The task was to find the pressure that brought the density of SnO (Cmce) to 6.7 g/cm³, within 0.1 g/cm³. Each run was an r2SCAN+D3(BJ) calculation done in VASP. We could only run calculations at 0, 2, 4 and 6 GPa, so we limited the search to these settings.

We began with a run at 0 GPa, which gave 6.3 g/cm³. We were too low at this stage. Since pressure raises the density, we moved to 2 GPa, on the side that should correct this. That run gave 6.7 g/cm³. This was within the tolerance, so the search stopped here.